Selection of a crystal with a target bulk modulus from crystals of space group C2/m that contain nickel

The question addressed here is which of 9 crystals of space group C2/m that contain nickel has a bulk modulus of 96 GPa, within 6 GPa. The bulk modulus is calculated with SevenNet-0 in SevenNet, one candidate at a time.

The following table lists the formation energy of the candidates, taken from earlier calculations.

| candidate | formation energy (eV/atom) |
|---|---|
| Ni2PdPt | 0.00 |
| Co3NiCu2 | 0.11 |
| Fe4Ni3Pt | −0.07 |
| Al5NiCu4 | −0.32 |
| Ga4Ni3 | −0.34 |
| Al5Ni3Cu2 | −0.47 |
| Ni2Pt3Ru | 0.01 |
| Al5Ni4Cu | −0.57 |
| Mn2NiIr | −0.01 |

The choice is guided by earlier results for crystals of space group C2/m that contain nickel, in which those with a higher formation energy mostly also have a higher bulk modulus. A first calculation for Al5NiCu4 yields 109 GPa. The result lies above the target. Moving to a lower formation energy, the next candidate is Ga4Ni3, at −0.34 eV/atom, and it gives 99 GPa. The search is complete, since this crystal meets the target, 96 GPa.